Finding the thickness of a film with (110) faces that gives AlCo (CsCl type) the wanted mean nearest-neighbour distance

The mean nearest-neighbour distance of AlCo (CsCl type) should come to 2.4278 Å, within 0.0001 Å. I searched for the thickness of a film with (110) faces that does this, using MACE-MPA-0 in MACE. The calculations can only be done at 6, 8, 10 and 12 Å, so those are the values to pick from.

The first run, at 10 Å, gave 2.4357 Å.

The value was too high. With one point I didn't know the direction, so I tried 8 Å. That gave 2.4278 Å.

This lies within the tolerance of the target. The search took two runs.